Among 14 films that contain gold, which one has a surface energy of 1.113 J/m², to within 0.020 J/m²? Candidates are calculated one after the other with EAM in LAMMPS 22 Jul 2025.

The following table gives the mean nearest-neighbour distance of each candidate, taken from previous calculations.

| candidate | crystal structure | film | mean nearest-neighbour distance (Å) |
|---|---|---|---|
| AgAu2Pd(11-20) | P-6m2 | 5.8 Å | 2.6978 |
| AgAu3Pd2(100) | C2/m | 9.3 Å | 2.7593 |
| Ag2Au7(0001) | P-31m | 14.2 Å | 2.8183 |
| CoAu(110) | P4/mmm | 9.8 Å | 2.6295 |
| Au4Pd(001) | C2/m | 12.0 Å | 2.7606 |
| Au3Pd2(100) | C2/m | 4.0 Å | 2.6962 |
| AuPt3(111) | Cu3Au type | 4.6 Å | 2.6478 |
| Au5Pt(100) | C2/m | 7.1 Å | 2.7907 |
| AgAu(11-20) | WC type | 8.6 Å | 2.7466 |
| AuPd3(111) | Cu3Au type | 9.1 Å | 2.7298 |
| NiAu(110) | P4/mmm | 4.2 Å | 2.5638 |
| Ni2Au(100) | C2/m | 6.5 Å | 2.5327 |
| Zr4CoAu(100) | I422 | 10.0 Å | 2.7607 |
| Ag3Au2(10-11) | R-3m | 9.9 Å | 2.7750 |

Among films that contain gold, a larger mean nearest-neighbour distance has mostly been found together with a lower surface energy in earlier results, and the search is directed accordingly.

1. Ni2Au(100) is taken as the first candidate. The calculated surface energy is 1.135 J/m².
2. Being above the target, this result points to a crystal with a larger mean nearest-neighbour distance. NiAu(110), whose mean nearest-neighbour distance is 2.5638 Å, gives 1.322 J/m².
3. Against the expected trend, NiAu(110) lies further from the target than before. The mean nearest-neighbour distance evidently does not determine the result alone, and the search proceeds. As the result is too high, a candidate with a larger mean nearest-neighbour distance is taken next. For CoAu(110) (2.6295 Å), the calculation gives 1.415 J/m².
4. The result for CoAu(110) moved away from the target, contrary to the rule of thumb, which shows that the mean nearest-neighbour distance is not the only factor. The search continues. Being above the target, this result points to a crystal with a larger mean nearest-neighbour distance. AuPd3(111), whose mean nearest-neighbour distance is 2.7298 Å, gives 1.357 J/m².
5. The value lies above the target. The search therefore moves to Au5Pt(100), whose mean nearest-neighbour distance of 2.7907 Å is larger, and obtains 0.334 J/m².
6. The straight line through the two latest results reaches the target at a mean nearest-neighbour distance near 2.7443 Å. AgAu(11-20), whose mean nearest-neighbour distance of 2.7466 Å is the closest among those left, gives 1.123 J/m².

This crystal meets the criterion, and no further candidates need to be examined.